**Target band gap among crystals that contain chlorine**

Here I try to find, out of 9 crystals that contain chlorine, one whose band gap is 5.112 eV within 0.200 eV. Each candidate is calculated separately with LDA in GPAW. Before these calculations, the structures were relaxed with rVV10.

Below, the candidates are listed with their known mean atomic mass.

\begin{tabular}{lrr}
\hline
candidate & structure & mean atomic mass (u) \\
\hline
TiGaCl6 & R3 & 41.3 \\
MnCl2 & P4/mmm & 41.9 \\
MnCl3 & R3 & 40.3 \\
AlCl3 & R-3 & 33.3 \\
FeBrCl & P3m1 & 57.1 \\
H3CCl & P2\_1/c & 10.1 \\
CoCl2 & R-3m & 43.3 \\
MgCl2 & P4/mmm & 31.7 \\
CoCl3 & P3\_212 & 41.3 \\
\hline
\end{tabular}

I chose candidates with this in mind: among crystals that contain chlorine, earlier results show that the band gap is mostly smaller where the mean atomic mass is higher.

MgCl2 comes first, and its band gap is 2.125 eV.

That is too low, so I take a crystal with a lower mean atomic mass next: H3CCl, with 10.1 u. It gives 4.965 eV.

With this result, the search is complete. This is the crystal I was after.